The biaxial strain in the (11-20) plane at which Mn2NiSeS2 (P3m1) reaches a target mean nearest-neighbour distance

Runs with PET-OMat-S in UPET are used to find the biaxial strain in the (11-20) plane at which Mn2NiSeS2 (P3m1) has a mean nearest-neighbour distance of 2.39 Å, to within 0.01 Å. Calculations are available only at the following settings: -2, -1, 0, +1 and +2 %.

The first setting tried is −1 %, and the value there is 2.42 Å.

It is known that stretching a crystal usually moves its atoms apart. With the current value too high, the next run therefore uses −2 % and returns 2.40 Å. As this falls within the tolerance, the search is complete.